## Search among crystals that contain vanadium for a target degree of spin polarisation near the Fermi level

The aim was to find which of 12 crystals that contain vanadium had a degree of spin polarisation near the Fermi level of 102 %, within 3 %. The degree of spin polarisation near the Fermi level was calculated with r2SCAN+rVV10 in VASP for one candidate at a time.

Values of the mean nearest-neighbour distance for each candidate were available from earlier calculations and are listed in the following table.

```
candidate          mean nearest-neighbour distance (Å)
VWS4 (P-6m2)                                     2.381
VPt3 (Cu3Au type)                                2.752
VCrSe2S2 (P3m1)                                  2.366
VPt2Te6 (C2/m)                                   2.700
VPt2S6 (C2/m)                                    2.387
VTe2 (P6_3mc)                                    2.718
TiV2S6 (P-31m)                                   2.372
VO2 (rutile)                                     1.912
VPt (CsCl type)                                  2.691
VO2 (fluorite)                                   2.040
VPt2Se6 (C2/m)                                   2.516
VPb3 (Pm-3n)                                     3.068
```

The choice of candidates was guided by earlier results for crystals that contain vanadium, in which the degree of spin polarisation near the Fermi level was mostly lower where the mean nearest-neighbour distance was larger.

The search began with VPt, which gave a degree of spin polarisation near the Fermi level of 48 %.

To raise the result, a candidate with a smaller mean nearest-neighbour distance was selected, namely VO2 (rutile) (1.912 Å). It gave 100 %.

The crystal was therefore the one sought, and the search concluded.